Which biaxial strain in the (10-10) plane gives Ga3InCu4O8 (P-3m1) a band gap of 0.80 eV, to within 0.02 eV? optB88-vdW runs in SIESTA 5.4.2 settle this. Before these calculations, each structure was relaxed with PBEsol. Only the settings -2, -1, 0, +1 and +2 % are available for runs.

At 0 % the first run gives 0.66 eV.

Too low. With one run the direction is unknown, so a second run is made at +2 %. It gives 0.45 eV.

A linear estimate from the last two runs gives about -1.3 %. The next run uses the nearest setting, -1 %, and gives 0.73 eV.

A straight line through the last two runs reaches the target at about -1.8 %. The nearest available setting is -2 %, which gives 0.80 eV.

That is within the tolerance. The search stops here, after four runs.